Search among films with (010) faces for a set ionisation energy

Goal: among 11 films with (010) faces, find one with an ionisation energy of 5.345 eV (tolerance 0.200 eV). Each candidate is calculated separately in the unnamed code at the HSEsol level. Structures used here were first relaxed at the PBEsol level.

From previous calculations, the band gap of each candidate is listed below.

```
candidate           crystal structure    film  band gap (eV)
TiPtSi(010)                      Pnma   3.8 Å            0.2
VTlO3(010)                       Pbcm  21.9 Å            3.8
YScN2(010)                       C2/m   6.6 Å            1.9
In2Ag3BiO6(010)                  C2/m  15.3 Å            2.5
GaIn2Sb2As(010)                  Imm2  13.3 Å            0.6
NaLi2Sc3N3Cl3(010)                 Cm  15.0 Å            3.9
BaSrZn2S2O2(010)                 Amm2   7.7 Å            3.2
Sc3AlN4(010)                     C2/m   7.7 Å            1.6
HfTiO4(010)                        Pc  14.8 Å            4.6
NbAlO4(010)                      Pnc2   9.2 Å            4.3
Na2Ag3Cl5(010)                   C2/m   5.9 Å            3.4
```

Earlier results for films with (010) faces show that those with a larger band gap mostly have a higher ionisation energy. This guides the choice.

Starting with GaIn2Sb2As(010), the ionisation energy comes out at 4.798 eV. The result lies below the target. The next candidate therefore has a larger band gap: YScN2(010), at 1.9 eV, which gives 3.517 eV. The result for YScN2(010) moved away from the target, against the rule of thumb. So the band gap is not all that counts. To bring the value up, Na2Ag3Cl5(010) is chosen (band gap 3.4 eV, larger). Result: 6.294 eV. The last two results, joined by a straight line, point to a band gap of about 2.9 eV. Taking BaSrZn2S2O2(010), at 3.2 eV, gives 5.334 eV. It meets the target of 5.345 eV. This is the crystal sought.